# Matching a wanted transverse speed of sound across crystals of four elements

The task: find one of 16 crystals of four elements whose transverse speed of sound is 3.8 km/s, within 0.1 km/s. We calculate candidates one by one with PET-MAD-S 1.6 in UPET. The table below shows the volume per atom for each candidate, taken from earlier calculations.

| candidate | structure | volume per atom (Å³) |
|---|---|---|
| SrLaAuSi3 | Amm2 | 22.985 |
| La2InAu2Ge | P3m1 | 25.187 |
| InCd2AgS4 | Pmn2_1 | 25.019 |
| YAl2GaN4 | P-42m | 12.413 |
| Rb2K2Se3S3 | Cm | 31.117 |
| Sc4ZnCdSe8 | C2 | 28.947 |
| MgTiCu2Te4 | I-4 | 28.720 |
| Mg5HgTe4Se2 | P3m1 | 31.468 |
| ZnCdHgTe3 | P3m1 | 33.005 |
| Ba2CdSe2F2 | P-4m2 | 25.098 |
| Ga5SbAsP3 | R3m | 22.328 |
| Si3Ge3Sn2C2 | R3m | 19.092 |
| InCuSeS | P3m1 | 23.013 |
| Si5Ge4SnC2 | Cm | 18.096 |
| Zn2Hg3Te4Se | Imm2 | 31.423 |
| Ti2TaVSi8 | C222 | 13.591 |

Among crystals of four elements, a larger volume per atom mostly goes with a lower transverse speed of sound, as earlier results show. This guides our next pick.

Mg5HgTe4Se2 goes first. It gives 1.7 km/s.

This is too low. So we pick a crystal with a smaller volume per atom: Si5Ge4SnC2, with 18.096 Å³. It gives 3.8 km/s.

That matches the target of 3.8 km/s, and we stop here after two runs.